The question was what share of Zr replaced by Ti brings the volume per atom of ZrN (rock salt) to 11.4 Å³, give or take 0.1 Å³. I searched for the answer with PBE in VASP 6.6.1. The settings available to me are 0, 33.3, 66.7 and 100 %, and nothing in between.

The first calculation was at 100 %. It came out at 9.6 Å³.
The value from my first run was too low, and that run had used the last setting available in that direction. That left one side only, so I tried 66.7 % and got 10.5 Å³.
From a linear estimate based on the last two results, the target should lie near 33 %. I ran the closest available setting, 33.3 %, and got 11.4 Å³.
That does it: 33.3 %, with a value of 11.4 Å³, found in three runs.